Searching crystals of space group Pnma that contain phosphorus for a target formation energy

The task is to find which of 10 crystals of space group Pnma that contain phosphorus has a formation energy of -0.4651 eV/atom, within 0.0900 eV/atom. We calculate the formation energy for one candidate at a time with r2SCAN in VASP 6.6.1. From earlier calculations we already know the mean nearest-neighbour distance of every candidate. The values are collected here:

\begin{tabular}{lr}
\hline
candidate & mean nearest-neighbour distance (Å) \\
\hline
Li3PO4 & 1.6819 \\
InPO4 & 1.6212 \\
CoWP & 2.2313 \\
GaPO4 & 1.5870 \\
FePO4 & 1.5935 \\
CsKPO3F & 1.9214 \\
AlSiP3 & 2.2546 \\
Cs2PO3F & 1.9807 \\
AlPO4 & 1.5724 \\
CoP & 2.1782 \\
\hline
\end{tabular}

Within crystals of space group Pnma that contain phosphorus, earlier results link the two properties. Crystals with a larger mean nearest-neighbour distance mostly have a higher formation energy, and we pick the next candidate with this in mind. We start with AlPO4, which gives -2.8625 eV/atom. The value is below the target, so we go to a larger mean nearest-neighbour distance. AlSiP3, with 2.2546 Å, gives -0.3786 eV/atom. Its value is close enough to -0.4651 eV/atom, which makes it the crystal we wanted. The search took two runs.